For ScS (rock salt) I wanted the biaxial strain in the (001) plane at which the density reaches 3.68 g/cm³, within 0.01 g/cm³. I searched for it with PBEsol calculations in VASP 6.6.1. Runs can be done at -1, 0, +1 and +2 % and at no other setting.

The first run, at −1 %, gave 3.81 g/cm³.

The value so far is too high. Since stretching a crystal usually lowers its density, I moved to +1 %, which gave 3.68 g/cm³. Since this lies within the tolerance, no further runs were needed. The search took two runs in total.